Which of 13 crystals of space group Fd-3m has a band gap of 4.633 eV, within 0.200 eV? This is answered by calculating the band gap of one candidate at a time, with HSE06@PBE in GPAW 26.7.0. The calculations use structures that had first been relaxed with PBE. The search uses the mean atomic mass of each candidate, already known and given in this table.

| candidate | mean atomic mass (u) |
|---|---|
| HfS2 | 80.87 |
| Ta2Cd2O7 | 63.52 |
| CaMgO2 | 24.10 |
| NaBiSe2 | 97.48 |
| SnO2 | 50.24 |
| Si3N4 | 20.04 |
| AlH3 | 7.50 |
| Ta2Zn2O7 | 54.97 |
| Y2Zr2O7 | 42.93 |
| Sn3N4 | 58.88 |
| Y2Hf2O7 | 58.80 |
| Hf3N4 | 84.50 |
| Pb2SeS | 131.36 |

Within crystals of space group Fd-3m, previous results show an opposite trend between the two properties: as the mean atomic mass increases, the band gap mostly decreases. The next candidate is chosen with this in mind.

First, Ta2Zn2O7 is calculated. Its band gap is 3.199 eV. That is below the target. The next candidate therefore has a lower mean atomic mass: Si3N4, at 20.04 u, which gives 4.669 eV. It matches the target of 4.633 eV, so the search ends here.